The task is to find the biaxial strain in the (001) plane at which AlGa2In2Sb5 (Imm2) has a strain normal to the plane of -1.62 %, allowing a deviation of 0.30 %. To do so, we perform calculations with PBE+D3(BJ) in SIESTA. The calculations can be carried out only at the following settings: -3, -1.5, +1.5 and +3 %.

A first calculation is made at -1.5 %. The result is 1.51 %. The current value is too high. From physics we expect the following: a crystal that is stretched in a plane usually gets thinner across it. Following this, we continue with +3 % and obtain -3.10 %. The last two runs define a straight line, which crosses the target at approximately +1.6 %. At the nearest available setting, +1.5 %, we obtain -1.52 %. Since this value is close enough to the target of -1.62 %, the search is complete. It took three runs.